### A search among films that contain silver for a wanted minimum direct gap

Calculations with HSE06 in the unnamed code are used to search 12 films that contain silver. The target is a minimum direct gap of 3.01 eV, with a tolerance of 0.08 eV. One candidate is calculated at a time.

We begin with known results. Earlier calculations provide the mean nearest-neighbour distance of each candidate, as listed below.

| candidate | crystal structure | film | mean nearest-neighbour distance (Å) |
|---|---|---|---|
| BeAg2SnS4(100) | I-4 | 5.6 Å | 2.2027 |
| Ag2SiTe3(010) | Cmc2_1 | 11.4 Å | 2.5683 |
| BaAgP(11-20) | P6_3/mmc | 8.9 Å | 2.7294 |
| Al2CuAgTe4(100) | I-42m | 6.1 Å | 2.5251 |
| Ag2SeO4(001) | Fddd | 12.5 Å | 1.8507 |
| In2CuAgTe2Se2(100) | C2 | 12.2 Å | 2.5594 |
| CdAg2SiS4(100) | I-42m | 11.0 Å | 2.2464 |
| Ag2SO3(001) | P2_1/c | 9.4 Å | 1.7633 |
| AgSbS(100) | Pnma | 6.2 Å | 2.4343 |
| Ag2SnSeS2(100) | Cmc2_1 | 18.3 Å | 2.4428 |
| Ag2GeTeS2(010) | Imm2 | 17.8 Å | 2.3773 |
| Mg2AlAgS4(100) | I-42m | 8.5 Å | 2.2945 |

We draw on earlier results for films that contain silver. In these, a larger mean nearest-neighbour distance usually comes with a smaller minimum direct gap. The search is guided accordingly. First, Ag2GeTeS2(010) is calculated. Its minimum direct gap is 1.08 eV. The value is too low. A smaller mean nearest-neighbour distance is called for, so Ag2SO3(001) comes next (1.7633 Å). The result is 4.33 eV. This is too high. The next candidate should have a larger mean nearest-neighbour distance. We take BeAg2SnS4(100), with a mean nearest-neighbour distance of 2.2027 Å. It gives 2.97 eV. This is the crystal we were looking for.